Searching among crystals of space group Cm for a target mean nearest-neighbour distance

Among 11 crystals of space group Cm, one is sought with a mean nearest-neighbour distance of 1.87 Å, within 0.03 Å. Since each mean nearest-neighbour distance must be calculated with LDA in VASP, the candidates are taken one by one. For all candidates, the mean atomic mass is known in advance:

| candidate | mean atomic mass (u) |
|---|---|
| HfWN | 125.45 |
| Al3CuAg | 50.47 |
| Si3Ge5 | 55.93 |
| AlGaB3P3N2 | 25.01 |
| TaNbWAsP2 | 99.09 |
| Cd3PbSe4 | 107.54 |
| TaVSb2O10 | 45.39 |
| ZrWN | 96.36 |
| TiWN | 81.90 |
| Ge2Sb2Te5 | 114.09 |
| Si7Ge8C | 49.35 |

Among crystals of space group Cm, a higher mean atomic mass has mostly been found together with a larger mean nearest-neighbour distance in earlier results. The search makes use of this. Starting with Al3CuAg, the mean nearest-neighbour distance is found to be 2.61 Å. Since the value lies above the target, AlGaB3P3N2 follows, with its lower mean atomic mass of 25.01 u. It yields 1.77 Å. Since the value lies below the target, TaVSb2O10 follows, with its higher mean atomic mass of 45.39 u. It yields 1.86 Å. The result falls within the tolerance, and the search among the crystals stops here after three runs.